Finding a crystal with a given maximum zone-centre phonon frequency without LO shift among crystals that contain germanium

Below, 11 crystals that contain germanium are examined one at a time until one has a maximum zone-centre phonon frequency without LO shift within 30.00 cm⁻¹ of 168.79 cm⁻¹. Each maximum zone-centre phonon frequency without LO shift is calculated with PET-MAD-S 1.6 in UPET.

Earlier calculations give the volume per atom for every candidate, as shown in the following table.

| candidate | structure | volume per atom (Å³) |
|---|---|---|
| InCu4Ge | P-6m2 | 14.06 |
| Ga5GePb2 | P3m1 | 24.91 |
| TaGeC2 | P6_3mc | 13.24 |
| HfNbGe4 | F222 | 16.77 |
| ScInGe | half-Heusler | 24.26 |
| VGe2B | P3m1 | 15.15 |
| Ge5SnTe6 | Pm | 28.88 |
| Si3Ge2PbC2 | Cm | 18.47 |
| GeSnN2 | I-42d | 14.42 |
| HfCd2GeO6 | R3 | 12.16 |
| Pd2GeSn | Pmn2_1 | 17.81 |

Among crystals that contain germanium, a larger volume per atom has mostly gone with a lower maximum zone-centre phonon frequency without LO shift in earlier results. We use this to pick the next candidate.

1. First we calculate HfCd2GeO6, which gives 679.34 cm⁻¹.
2. The result lies above the target, so the search moves to a larger volume per atom. ScInGe, at 24.26 Å³, gives 169.57 cm⁻¹.

This is the crystal we were looking for, and the search ends here.